The share of Ge replaced by Si at which In2Ge2O7 (C2/m) reaches a target lattice parameter c

We want to find the share of Ge replaced by Si at which the lattice parameter c of In2Ge2O7 (C2/m) reaches 4.929 Å, within 0.003 Å. We answer this with calculations using HSE06 in the unnamed code. The runs are limited to 0, 10, 16.67 and 25 %.

The first result, at 0 %, is 4.951 Å. The search started at one end of the range, and the result was too high. That leaves only the settings on one side. I chose 16.67 % for the next run. The result was 4.911 Å. A straight line through the last two runs reaches the target at about 9.2 %. The nearest setting we can use is 10 %. It gives 4.928 Å. This result is within the tolerance. The search took three runs in total.